This search looks for the biaxial strain in the (001) plane at which the density of NiGe (Pnma) equals 8.53 g/cm³, with a tolerance of 0.01 g/cm³. The calculations are done with HSE06 in the unnamed plane-wave code. Only the settings -3, -2, -1 and 0 % can be computed.

The search begins at 0 %, which gives 8.28 g/cm³. The current result is too low, and stretching a crystal usually lowers its density. This points to −1 % as the next setting. The run there gives 8.37 g/cm³. A straight line through the last two runs reaches the target at about −2.8 %. The nearest available setting is −3 %, which gives 8.53 g/cm³. The search ends here, after three runs. The result is within the tolerance.

All runs are collected in the following table, in chronological order.

```
strain (%)  density (g/cm³)
0                      8.28
−1                     8.37
−3                     8.53
```